Task: among 10 crystals that contain rubidium, find one whose Fermi velocity is 2.4 ×10⁵ m/s, within 0.1 ×10⁵ m/s. Candidates are computed one after another. We use PBEsol in GPAW 26.7.0. Earlier calculations give the mean nearest-neighbour distance of each candidate. The table lists these values.

| candidate | structure | mean nearest-neighbour distance (Å) |
|---|---|---|
| RbMnTe2 | I-4m2 | 2.867 |
| RbI3 | I4/mmm | 3.354 |
| RbTiSeO | Pmm2 | 2.273 |
| RbO | rock salt | 2.794 |
| Cs2Rb | Fmmm | 5.070 |
| RbO | zinc blende | 2.687 |
| RbVO2 | P4/mmm | 2.410 |
| Cs3Rb | Fm-3m | 5.087 |
| RbN2 | I4/mmm | 1.720 |
| RbCl3 | I4/mmm | 2.982 |

We limit the rule to crystals that contain rubidium. For these, earlier results show that a larger mean nearest-neighbour distance mostly means a higher Fermi velocity. The next candidate is chosen accordingly.

First candidate: RbO (rock salt), with a Fermi velocity of 1.4 ×10⁵ m/s. Too low. The next candidate needs a larger mean nearest-neighbour distance. We take RbI3, at 3.354 Å. The result is 4.7 ×10⁵ m/s. A linear estimate asks for a mean nearest-neighbour distance of about 2.964 Å. Of the remaining crystals, RbCl3 is nearest, with 2.982 Å. This gives 2.4 ×10⁵ m/s. This crystal meets the target of 2.4 ×10⁵ m/s. The search stops here.